## Setting the density of Si (C2/m): a search over biaxial strain in the (010) plane

Si (C2/m): the biaxial strain in the (010) plane is sought at which the density equals 2.146 g/cm³ within 0.008 g/cm³. Runs use PBEsol in the unnamed code. The available settings are limited to 0, +1.2, +2.4 and +3.6 %.

First run, at 0 %: 2.240 g/cm³. Current result: too high. Because stretching a crystal usually lowers its density, the search moves to +1.2 %. Result: 2.201 g/cm³.

From a straight line through the two latest results, the target is expected near +2.9 %. At +2.4 %, the nearest setting available, the result is 2.160 g/cm³. Right direction, too short a step. The next run, at +3.6 %, gives 2.120 g/cm³. The search stops with no accepted setting. The results for +2.4 % and +3.6 %, which are neighbouring settings, enclose the target of 2.146 g/cm³, but both miss the tolerance. +2.4 % gives the nearest value, 2.160 g/cm³. A linear estimate places the target near +2.8 %.